Among 11 crystals of four elements, the search is for a crystal with a volume per atom of 25.4 Å³, within 0.8 Å³, and the candidates are taken one by one and calculated with PBE using GPAW 26.7.0. Already known for each candidate is the mean atomic mass, which the following table lists.

| candidate | mean atomic mass (u) |
|---|---|
| ZrHf4C2N3 (Imm2) | 87.12 |
| CaPbPI (Pmm2) | 101.29 |
| MnCrTl2Cl6 (P4/mmm) | 72.84 |
| Cd4Hg2Se5S (P3m1) | 106.48 |
| Ti2SnPbO6 (R-3) | 51.76 |
| BaMgFeH6 (F-43m) | 24.84 |
| ZnCo4CuS8 (F-43m) | 44.37 |
| ZrTiMoN3 (Pm) | 46.18 |
| MgGaSe2I (P2/m) | 75.77 |
| Sr2ZrHfO6 (P2_1/c) | 54.09 |
| Na3As2PH18 (P-3m1) | 11.16 |

The choice of candidates is guided by earlier results for crystals of four elements, in which the volume per atom is mostly larger where the mean atomic mass is higher. The search opens with Cd4Hg2Se5S, for which the volume per atom comes to 29.4 Å³. With the value too high, the next choice is CaPbPI, which has a lower mean atomic mass of 101.29 u and gives 42.1 Å³. The outcome for CaPbPI goes against the rule of thumb, since it lies further from the target, and so the mean atomic mass cannot be all that matters. The search carries on. With the value too high, the next choice is Sr2ZrHfO6, which has a lower mean atomic mass of 54.09 u and gives 14.0 Å³. A linear estimate from the two latest results gives a mean atomic mass of about 73.24 u for the target, and MnCrTl2Cl6, which at 72.84 u comes nearest among the remaining crystals, gives 25.3 Å³. With this result, the crystal in question is identified as the one that was sought, after four runs in total.